## Searching among crystals that contain arsenic for a prescribed net spin moment per atom

Among 12 crystals that contain arsenic, the aim is a net spin moment per atom of 0.80 μB (tolerance 0.06 μB). Candidates are calculated one by one using PBE in CP2K. Previous calculations provide the following values of mean nearest-neighbour distance for the candidates:

```
candidate      structure  mean nearest-neighbour distance (Å)
SrCo2As2          I4/mmm                                2.534
MnAs           NiAs type                                2.565
VInAsN              P3m1                                2.269
LiNiAsO4             I-4                                1.811
LiMnAsO4             I-4                                1.823
Mn4SbAs3           P-6m2                                2.606
KCrAs2O7              C2                                1.840
FeAsO4              Cmcm                                1.764
TaOsAs2O8            I-4                                1.942
Mn4Sb3As           P-6m2                                2.712
Fe2Cu2SbAs          P4mm                                2.595
MnPtAs      half-Heusler                                2.610
```

Earlier results for crystals that contain arsenic show that a larger mean nearest-neighbour distance mostly goes with a larger net spin moment per atom, which guides the choice of candidates. The first candidate is Mn4SbAs3, with a net spin moment per atom of 1.67 μB. Too high: the next candidate needs a smaller mean nearest-neighbour distance. TaOsAs2O8, at 1.942 Å, yields 0.06 μB. From a straight line through the latest two points, the target corresponds to a mean nearest-neighbour distance of about 2.247 Å. We calculate VInAsN (2.269 Å), the closest match, and obtain 0.27 μB. To raise the result, the search moves to a larger mean nearest-neighbour distance with Fe2Cu2SbAs (2.595 Å), which gives 0.81 μB. No further candidates need to be examined, since this crystal meets the tolerance.